PBEsol calculations in GPAW are used to find the biaxial strain in the (110) plane that gives Ba2CaWO6 (I4/m) a mean nearest-neighbour distance of 2.1183 Å. A result within 0.0020 Å counts as a match. No setting other than -4.5, -3, -1.5 and 0 % is open for a run.

At 0 %, the first result is 2.1336 Å. The value so far is too high. It is known that stretching a crystal usually moves its atoms apart. The next setting is therefore -1.5 %. It gives 2.1193 Å. The search ends here, after two runs. The result is within the tolerance.